We are looking among 14 crystals of four elements for one with a Young's modulus of 83 GPa, give or take 10 GPa. Candidates are calculated one by one with PET-MAD-S 1.6 in UPET 0.3.1.

From earlier calculations, the candidates have the following values of volume per atom:

\begin{tabular}{lrr}
\hline
candidate & structure & volume per atom (Å³) \\
\hline
HfTiV4H8 & I-4 & 7.68 \\
Mg2Hg3Te4Se & Imm2 & 33.60 \\
TiNbAlC & P6\_3mc & 14.11 \\
WMoSiC & Pmm2 & 12.92 \\
ZrHfTi6N8 & P2/m & 10.13 \\
LuAuPF & R3m & 16.36 \\
Mg2Cu2AsP & P-6m2 & 16.24 \\
Ca2CdSe2F2 & P-4m2 & 20.05 \\
Ba2MgWSe6 & Fm-3m & 26.53 \\
AlBSbAs & Pmm2 & 20.63 \\
Al4Sb2AsP & P-42m & 25.42 \\
Ga3In2Sb4P & R3m & 29.57 \\
Ti2PtIrSi4 & Pm & 14.55 \\
HfW2MoN4 & P-3m1 & 10.43 \\
\hline
\end{tabular}

Among crystals of four elements, those with a larger volume per atom mostly have a lower Young's modulus, judging by earlier results. That shapes which candidate we try.

Our first run is on HfTiV4H8, which gives 133 GPa.

Above target, so on to HfW2MoN4, where the volume per atom is larger (10.43 Å³). It gives 472 GPa.

Against the rule of thumb, HfW2MoN4 ends up further from the target. Volume per atom is only part of the picture, so the search goes on. Since the value is too high, we try Mg2Hg3Te4Se, which has a larger volume per atom of 33.60 Å³. Result: 34 GPa.

From the last two runs, a linear estimate suggests a volume per atom near 31.01 Å³. Ga3In2Sb4P is closest among the rest at 29.57 Å³, and it comes out at 64 GPa.

A straight line through the last two results puts the target at a volume per atom of about 27.02 Å³. Of the crystals left, Ba2MgWSe6 comes nearest, at 26.53 Å³, and it gives 66 GPa.

Since the value is too low, we try Al4Sb2AsP, which has a smaller volume per atom of 25.42 Å³. Result: 86 GPa.

So this is the one, and the search ends here.